# Locating the share of Nb replaced by Mo at which NbCo2 (cubic Laves) reaches a set lattice parameter a

At which share of Nb replaced by Mo does the lattice parameter a of NbCo2 (cubic Laves) reach 4.6942 Å, within 0.0050 Å? We answer this with MACE-MPA-0 calculations in MACE. We can run the calculation at 0, 25, 50, 75 and 100 %, but not at any other setting.

A first run at 0 % yields 4.7664 Å. Run one was made at the edge of the available settings. Its value was too high, which leaves settings on one side only. Setting 25 % comes next and gives 4.7424 Å. A straight line through the last two runs reaches the target at about 75 %. The nearest available setting is 75 %, which gives 4.6973 Å. With this, the target is met and the search is complete.